The biaxial strain in the (0001) plane that brings SiO2 (P3_121) to the wanted band gap

The task is to find the biaxial strain in the (0001) plane at which SiO2 (P3_121) has a band gap of 7.63 eV, within 0.01 eV. I use HSE06@PBE calculations in GPAW 26.7.0 for it. For the structures, I rely on relaxations done with PBE before the present calculations. I can run the calculations at -2, -1, 0, +1 and +2 % and at no other settings.

My first run is at 0 %. It gives 7.53 eV.

That is too low, and one run does not tell me which way to go, so I make a second run at -2 %. It gives 7.63 eV. That result is close enough to 7.63 eV, and the search ends after two runs.